The question here is at which pressure the minimum optical phonon frequency of Cs2IF (R-3m) reaches 49.5 cm⁻¹, within 1.0 cm⁻¹. We'll answer it with PBE calculations in VASP 6.6.1. The runs are limited to 0, 1.5, 3, 4.5 and 6 GPa, with nothing in between.

First try: 0 GPa, which gives 38.4 cm⁻¹. Too low on the first try, and that was at the end of the range, so there is nothing further in that direction. We go to 3 GPa, which comes out at 56.4 cm⁻¹. If you draw a straight line through the last two points, it reaches the target near 1.9 GPa. So we go to 1.5 GPa, the closest available, and get 49.0 cm⁻¹. That's within the tolerance of the target, so we can stop here.